Finding the pressure that gives Al3Pt2 (P-3m1) a target volume per atom

The aim of this search is to find the pressure at which the volume per atom of Al3Pt2 (P-3m1) reaches 15.875 Å³, within 0.070 Å³. Each run is a PET-OMat-S calculation in UPET. Calculations are possible at 0, 4, 8, 12 and 16 GPa. Settings in between these values are not covered.

The starting point is 0 GPa, and the result there is 16.282 Å³. So far the value is too high. It is known that pressure lowers the volume per atom, and this points to 4 GPa as the next setting. The run there returns 15.878 Å³. This result is within the tolerance, so the search ends here.